The question here is at which strain along [1-100] under uniaxial stress the volume per atom of Co5Cu (P-62m) reaches 10.55 Å³, to within 0.01 Å³. We answer it with PBEsol calculations in Quantum ESPRESSO 7.5. We can run calculations at 0, +1.2, +2.4 and +3.6 % and at no other settings.

At 0 %, the first value obtained is 10.50 Å³. The current value is too low. It is known that stretching a crystal usually gives it more volume, so +1.2 % is the sensible next step. The run at +1.2 % gives 10.55 Å³. That is within the tolerance, and the search is complete.